At what pressure does the lattice parameter c of BaSi2 (P-3m1) come to 5.04 Å, within a tolerance of 0.01 Å? Calculations with PBEsol in GPAW are used to find out. For this question the available runs cover 0, 1, 2 and 4 GPa only.

The search begins at 0 GPa, where the result is 5.21 Å. Given that pressure usually shortens the lattice parameters, a result that is too high calls for a move toward 1 GPa. The run there gives 5.16 Å. A linear estimate from the last two results puts the target near 3.4 GPa, so the next run is at 4 GPa, the closest setting available, and gives 5.04 Å. This meets the target of 5.04 Å within the tolerance, and the search is complete.

Below, the same runs are set out one per row, following the order in which they were made.

```
pressure (GPa)  c (Å)
0                5.21
1                5.16
4                5.04
```